### How to search films that contain niobium for a target density of states near the Fermi level

The task is to pick, from 10 films that contain niobium, a crystal whose density of states near the Fermi level is 0.466 states/eV per atom, give or take 0.040 states/eV per atom. Each candidate is calculated in turn with PBEsol, using the unnamed plane-wave code. The table below lists the mean nearest-neighbour distance of each candidate, known from earlier calculations.

```
candidate       crystal structure    film  mean nearest-neighbour distance (Å)
TaNb(010)                    Cmmm  18.5 Å                                2.795
Nb2W(001)                  I4/mmm   9.7 Å                                2.731
ZrNbN2(11-20)               P-6m2   4.6 Å                                2.038
Nb8Au(100)                 I4/mmm   9.7 Å                                2.730
Ta2NbTe6(010)                C2/m   5.4 Å                                2.672
NbB2(10-11)                P6/mmm   4.2 Å                                1.908
Nb2Cr2CN(010)              P2_1/m   9.1 Å                                2.014
TiNbGe4(110)                 F222   8.6 Å                                2.583
TaNbVWO8(010)                Imm2  10.2 Å                                1.918
Sr2NbRuO6(100)               I4/m  11.1 Å                                2.049
```

Let us use what is already known about films that contain niobium. For these crystals, earlier results show that a larger mean nearest-neighbour distance mostly comes with a higher density of states near the Fermi level, and this helps us decide which candidate to try.

1. We begin the search with NbB2(10-11). The result is 0.279 states/eV per atom.
2. Since the value is too low, a crystal with a larger mean nearest-neighbour distance is chosen next. This is Sr2NbRuO6(100), with 2.049 Å, and it gives 0.323 states/eV per atom.
3. From a straight line through the two most recent results, we aim for a mean nearest-neighbour distance of about 2.507 Å. The nearest candidate left is TiNbGe4(110), at 2.583 Å, and the calculation gives 0.694 states/eV per atom.

The search has now run its course without finding the crystal it was looking for. Based on the results and the rule we followed, the mean nearest-neighbour distance of that crystal should lie between 2.049 Å and 2.583 Å. The remaining candidates all lie outside this range. For reference, the closest result was that of Sr2NbRuO6(100), at 0.323 states/eV per atom.